Which pressure gives InSb (zinc blende) a density of 5.918 g/cm³? The tolerance is 0.020 g/cm³. Runs with PBEsol in Quantum ESPRESSO 7.5 settle this. The permitted settings are 0, 1, 2 and 3 GPa. Runs at other settings are not possible.

A first calculation at 0 GPa yields 5.686 g/cm³. The value so far is too low. It is known that pressure raises the density. The next setting is chosen on the side this points to. That setting is 1 GPa. It gives 5.812 g/cm³. A straight line through the two latest points reaches the target at roughly 1.8 GPa. The setting 2 GPa comes closest. The run there gives 5.928 g/cm³. This meets the target. The answer is 2 GPa, with a value of 5.928 g/cm³. The search took three runs.